Candidates among crystals of space group P2_1/m for a specified density

This brief looks among 9 crystals of space group P2_1/m for one with a density of 5.308 g/cm³, with a tolerance of 0.200 g/cm³. Runs use PBEsol in VASP 6.6.1, one candidate at a time. Known values of the mean atomic mass for the candidates:

```
candidate   mean atomic mass (u)
Rb2AgAsO4                  52.22
Ir2SiGe                   121.29
MgGe3O4                    38.27
Ba2IBrF2                   86.58
Si4Ge3Sn                   56.12
PdSnTe2                   120.08
CsAg2BrCl2                 83.24
Zr2TiN3                    45.39
CuAg                       85.71
```

Earlier results for crystals of space group P2_1/m show that those with a higher mean atomic mass mostly have a higher density. I use this to guide the choice. Starting with CsAg2BrCl2, I obtain 4.667 g/cm³. The result is below the target. Next is Ba2IBrF2, whose mean atomic mass is higher at 86.58 u. It gives 5.415 g/cm³. That puts it within the tolerance of the target, so this is the crystal sought, found after two runs.